**Searching crystals that contain zinc for a target band gap**

This search looks among 17 crystals that contain zinc for one whose band gap equals 1.5 eV, within 0.1 eV. Candidates are calculated one after the other with PBE in CP2K. The calculations start from structures that were relaxed earlier with r2SCAN.

The following table gives the mean atomic mass of every candidate, which is known in advance.

| candidate | mean atomic mass (u) |
|---|---|
| Zn3Ag3Sn2 (Pmm2) | 94.6 |
| YNbZn2O6 (Cc) | 40.9 |
| CaZn2P2 (P-3m1) | 46.6 |
| ZnCdHgTe3 (Cm) | 126.9 |
| MgZnHg2O4 (Pmmm) | 69.4 |
| MgZnO2 (Pmm2) | 30.4 |
| TiZnO3 (R-3) | 32.2 |
| ZnS (zinc blende) | 48.7 |
| ZnCdSe2 (P3m1) | 83.9 |
| ZnCdTe2 (P3m1) | 108.2 |
| Zn4SiSnO8 (I-4) | 38.3 |
| NaZn4Sb2 (R-3m) | 75.4 |
| ZnAl2In2CdO8 (Imm2) | 42.1 |
| ZnSn2O3 (P-3m1) | 58.5 |
| ZnCdHgS3 (Cm) | 79.1 |
| Mg3Zn3Ga4N8 (C2) | 36.7 |
| ZnCd2WN4 (Pc) | 66.3 |

The choice of candidates is guided by earlier results for crystals that contain zinc: there, a higher mean atomic mass mostly comes with a smaller band gap. The first candidate is ZnSn2O3, with a calculated band gap of 0.0 eV. Since the value is too low, a candidate with a lower mean atomic mass is chosen next. This is MgZnO2, whose mean atomic mass is 30.4 u, and its result is 1.5 eV. This value matches 1.5 eV within the tolerance, so this crystal is the one that was looked for.